Matching a required minimum direct gap within a set of crystals that contain lithium

Which of 14 crystals that contain lithium has a minimum direct gap of 5.66 eV, within 0.10 eV? Candidates were calculated one at a time using PBE in CP2K 2026.2. Before these calculations, all structures were relaxed with PBEsol. For all candidates, the mean atomic mass was available beforehand, as listed below.

```
candidate            mean atomic mass (u)
Li7NbO6 (R3)                        16.96
Li2WGeO6 (P4/m)                     36.63
LiTaO3 (R3c)                        47.18
LiH2ClO (Cmcm)                      12.08
LiNO3 (R-3c)                        13.79
Li6AsClO5 (F-43m)                   17.85
Li8GeO6 (R-3)                       14.94
LiNb2AgO6 (R3)                      39.66
K3LiCr2O8 (P-3m1)                   25.44
LiAgP2S6 (C2)                       36.91
Li4BrCl3 (C2/m)                     26.75
NaLiTa2O6 (R32)                     48.78
CaLi2Ta2O7 (I4/mmm)                 43.99
Li2ScInO4 (I-4m2)                   29.71
```

The candidates were ordered using a trend found in earlier results for crystals that contain lithium: those with a higher mean atomic mass mostly had a smaller minimum direct gap.

A first calculation for K3LiCr2O8 returned 2.82 eV. To bring the value up, a lower mean atomic mass was needed. LiNO3, at 13.79 u, was calculated and returned 3.45 eV. The value was below the target. LiH2ClO followed, with a lower mean atomic mass of 12.08 u, and yielded 5.66 eV. This crystal matched the requirement, and the search ended after three runs.